### Finding the biaxial strain in the (001) plane at which ScNiBi (half-Heusler) reaches a target density

The density of ScNiBi (half-Heusler) is to be brought to 8.64 g/cm³, within 0.01 g/cm³. The required biaxial strain in the (001) plane is found by runs with SevenNet-0, done in SevenNet. Runs are possible only at -2.4, -1.6, -0.8 and 0 %.

The search is started at −0.8 %. The result is 8.57 g/cm³. −2.4 % is chosen next. The reason is that the current value is too low and stretching a crystal usually lowers its density. The run at −2.4 % gives 8.71 g/cm³. A straight line through the last two runs reaches the target at about −1.60 %. The nearest available setting is −1.6 %. It gives 8.64 g/cm³. The tolerance is met, so no further runs are needed.